## Search among crystals of two elements for a chosen longitudinal speed of sound

Among 8 crystals of two elements, which has a longitudinal speed of sound of 5.5 km/s, within 0.1 km/s? To find out, we calculated the longitudinal speed of sound of one candidate at a time with r2SCAN in VASP 6.6.1.

Below, the candidates are listed together with their volume per atom from earlier calculations.

| candidate | volume per atom (Å³) |
|---|---|
| AuRh3 (Cu3Au type) | 14.677 |
| NbAs (I4_1md) | 17.569 |
| GeSn (zinc blende) | 28.790 |
| CaHg (CsCl type) | 26.623 |
| Al2Cu (I4/mcm) | 14.376 |
| ScAs (rock salt) | 20.583 |
| EuO (rock salt) | 15.973 |
| HgS (rock salt) | 21.125 |

Earlier results for crystals of two elements show that those with a larger volume per atom mostly have a lower longitudinal speed of sound. We use this to guide the choice of candidates.

The search begins with HgS. Its longitudinal speed of sound is 3.3 km/s. Since the result is too low, we moved to a smaller volume per atom and calculated Al2Cu (14.376 Å³), obtaining 6.2 km/s. A linear estimate from the last two results places the target near a volume per atom of 16.005 Å³. The closest remaining candidate is EuO, at 15.973 Å³, which gives 4.7 km/s. Fitting a straight line to the last two results gives a volume per atom of about 15.121 Å³ for the target. The next candidate is AuRh3 (14.677 Å³), the nearest one remaining, which gives 5.0 km/s. Taken together, the results so far and the rule that guided the search place the wanted crystal at a volume per atom between 14.376 Å³ and 14.677 Å³. None of the candidates not yet computed falls within this interval, so the search ends here. The closest result was obtained for AuRh3, at 5.0 km/s.